Target: a band gap of 1.80 eV, within 0.08 eV, among 12 crystals that contain indium. Each candidate is calculated in turn with TASK in GPAW. A separate r2SCAN relaxation preceded these calculations.

Known in advance for all candidates is the mean atomic mass, given in the following table.

| candidate | mean atomic mass (u) |
|---|---|
| In2CdSnAs2P2 (Fmm2) | 84 |
| In4SbP3 (P-43m) | 84 |
| In2BN3 (P6_3mc) | 47 |
| In4Cu2AsPSe4 (C222) | 84 |
| Rb2KInF6 (Fm-3m) | 44 |
| ScInN2 (P-4m2) | 47 |
| InAgS2 (R-3m) | 72 |
| Y3InC (Pm-3m) | 79 |
| AlIn2Sb3 (Imm2) | 104 |
| Mg2InCuSe4 (Cm) | 68 |
| AlIn2As3 (Imm2) | 80 |
| AlIn2AsP2 (P3m1) | 66 |

The choice was guided by earlier results for crystals that contain indium: where the mean atomic mass is higher, the band gap is mostly smaller. First candidate: AlIn2Sb3. Result: 1.14 eV. Too low. Next comes In2CdSnAs2P2, whose mean atomic mass is lower (84 u). Result: 1.02 eV. The result for In2CdSnAs2P2 moved away from the target, against the rule of thumb. So the mean atomic mass is not all that counts. The search continues. To bring the result up, Y3InC is calculated next, with a lower mean atomic mass of 79 u. It gives 0.00 eV. Against the rule of thumb, Y3InC moved the result away from the target. Clearly the mean atomic mass is not the only factor, and the search goes on. Since the last value falls short of the target, a candidate with a lower mean atomic mass is chosen. AlIn2AsP2 (66 u) gives 1.81 eV. With this, a crystal matching the target of 1.80 eV is identified. The search ends here.